I look among 12 crystals of space group C2 for one with a formation energy of -2.5367 eV/atom, to within 0.1000 eV/atom. Each candidate is calculated in turn with PBEsol in VASP. For each candidate the mean nearest-neighbour distance is already known from earlier calculations, as follows.

| candidate | mean nearest-neighbour distance (Å) |
|---|---|
| Y4N3F3 | 2.24 |
| CdSi2PbO7 | 1.74 |
| SiGeSn2Se4S4 | 2.27 |
| Mg3BeGe4P8 | 2.32 |
| Ge4Sn5PbC2 | 2.46 |
| Mg2Ag4SiGeTe8 | 2.64 |
| Co4RuMo3 | 2.36 |
| ZrSi2Ge3N8 | 1.78 |
| CoNi3Pd2 | 2.52 |
| MgZn4CdTe6 | 2.66 |
| MnCrP8 | 2.21 |
| Na2TaNbO6 | 2.04 |

I go by a trend from earlier results for crystals of space group C2: the ones with a larger mean nearest-neighbour distance mostly also have a higher formation energy.

First candidate: Mg2Ag4SiGeTe8. Its formation energy comes out as -0.2184 eV/atom.

Since the value is too high, I pick Na2TaNbO6, whose mean nearest-neighbour distance is smaller at 2.04 Å. Result: -2.6098 eV/atom.

That is the one. I stop here.